The aim is to find the biaxial strain in the (001) plane at which the mean nearest-neighbour distance of TiNiSn (half-Heusler) reaches 2.582 Å, within 0.001 Å. Calculations with PBE in GPAW 26.7.0 are used to answer this. Because the runs were restricted to 0, +0.75, +1.5 and +2.25 %, intermediate settings are not considered here.

Starting at 0 %, the calculation returns 2.573 Å.

It is known that stretching a crystal usually moves its atoms apart. With the current value too low, the search therefore continues at +1.5 %, where the result is 2.590 Å.

A linear estimate based on the last two results gives about +0.79 %. At +0.75 %, the nearest available setting, the value is 2.581 Å.

In total three runs were needed, as this result falls within the tolerance.